The aim here is to find the share of Rb replaced by Ag at which RbBr (rock salt) has a density of 5.63 g/cm³, within 0.20 g/cm³, using PBEsol calculations in VASP. Runs are possible at 0, 25, 50, 75 and 100 % and at no other setting.

At 0 %, the initial run yields 3.42 g/cm³. With the first run at the limit of the range giving too low a value, the remaining settings all lie on one side of it. Of these, 25 % is taken next. The result is 4.01 g/cm³. The last two runs, joined by a straight line, point to about 94 %. Running at the nearest available setting, 100 %, gives 6.83 g/cm³. Drawing a straight line through the two most recent points suggests about 68 %. The closest setting that can be used is 75 %, yielding 5.70 g/cm³. At 75 % the result, 5.70 g/cm³, lies within tolerance of the target of 5.63 g/cm³, and the search ends after four runs.